At which share of Ba replaced by Sr does the lattice parameter a of BaF2 (fluorite) come to 5.9092 Å, within 0.0200 Å? This was answered with PBEsol calculations in VASP. Runs were possible only at 0, 25, 50, 75 and 100 %.

At 25 %, the first run gave 6.0419 Å. Since the result was too high and the direction was not yet known, a run at 0 % was added. It returned 6.1305 Å. The value went the wrong way. The run at 50 %, on the other side, gave 5.9514 Å. The last step went the right way but not far enough, so the next run was at 100 %. It gave 5.7675 Å. The target lay between the results at 50 % and 100 %, so the next run was at 75 %, between them. It gave 5.8611 Å. No setting met the tolerance. The target of 5.9092 Å lay between the results for 50 % and 75 %, two neighbouring settings, but neither result came within the tolerance. The closest was 50 %, at 5.9514 Å. A linear interpolation between the two results reached the target at about 62 %.